The aim is to find the share of Cl replaced by F at which the density of RbCl (rock salt) reaches 2.988 g/cm³, within 0.040 g/cm³. Calculations with PBEsol in VASP are used to answer this. Only the settings 0, 25, 50, 75 and 100 % were available for the runs.

Starting from 0 %, the first result is 2.863 g/cm³.

The opening run sat at one end of the available settings, and the value it produced was too low. The remaining candidates all lie on one side, so 25 % comes next. Its result is 2.970 g/cm³. The value is close enough to the target, and the search ends after two runs.